The aim is the biaxial strain in the (0001) plane giving Al2Ga2InSb5 (R3m) a strain normal to the plane of 0.564 %, within 0.100 %, found by PBE calculations in VASP. The runs are restricted to -2, -1, +1 and +2 %.

The first run, at −2 %, gives 1.007 %. With the current value too high, the search moves to +1 %, because a crystal that is stretched in a plane usually gets thinner across it. This setting gives −0.488 %. By a straight line through the two latest runs, the target lies at about −1.1 %, so −1 % is next, giving 0.496 %. The target of 0.564 % is thus met within the tolerance.